I want to find the biaxial strain in the (110) plane at which Li2S (antifluorite) has a band gap of 3.373 eV, to within 0.008 eV. The runs use PBE in Quantum ESPRESSO 7.5. The calculations can be set up at 0, +1.2, +2.4 and +3.6 %, and at no other settings.

The run at 0 % comes out at 3.395 eV. The value from the first run, taken at an end of the range, was too high. The settings left to try all lie on the same side of it. Of these, +2.4 % is next, with a result of 3.315 eV. Linearly, the last two runs point to about +0.7 %. The run at +1.2 %, as close as the settings allow, gives 3.355 eV. No setting reaches the target of 3.373 eV within the tolerance. The neighbouring settings 0 % and +1.2 % give results on either side of it, but neither is close enough. The closest is +1.2 %, with 3.355 eV. A straight line between the two results reaches the target at about +0.7 %.